## Search among crystals with the half-Heusler structure for a set Debye temperature

Task: find which of 13 crystals with the half-Heusler structure has a Debye temperature of 418.03 K, within 10.00 K. The Debye temperature is calculated for one candidate at a time, with LDA in SIESTA.

The table lists the volume per atom for each candidate, from earlier calculations.

```
candidate  volume per atom (Å³)
ZrCoP                     14.71
HfPtGe                    18.57
NbFeSb                    16.86
VIrSi                     15.16
VRuSi                     14.92
YPtBi                     24.12
ZrPtGe                    18.93
ScNiSb                    17.87
AlGaAu                    17.97
YNiBi                     21.18
NbNiSi                    14.50
YPdBi                     23.75
LiAlGe                    17.27
```

In earlier results for crystals with the half-Heusler structure, volume per atom and Debye temperature mostly move in opposite directions. A larger volume per atom points to a lower Debye temperature. The next candidate is picked on that basis. We start with ZrCoP. Result: 506.48 K. Too high, so we look for a larger volume per atom. LiAlGe has 17.27 Å³. It gives 515.50 K. The run on LiAlGe did not follow the volume per atom trend. The result moved away from the target. The search goes on. Since the value exceeded the target, ZrPtGe, with its larger volume per atom of 18.93 Å³, was taken next, giving 313.12 K. The last two results, on a straight line, point to a volume per atom of about 18.07 Å³. AlGaAu (17.97 Å³) is nearest and gives 226.95 K. The result for AlGaAu moved away from the target, against the rule of thumb. The volume per atom does not decide alone. The search continues. Since the result is too low, we move to ScNiSb, whose volume per atom of 17.87 Å³ is smaller. Its result is 416.41 K. This is the crystal in question, and the search is done.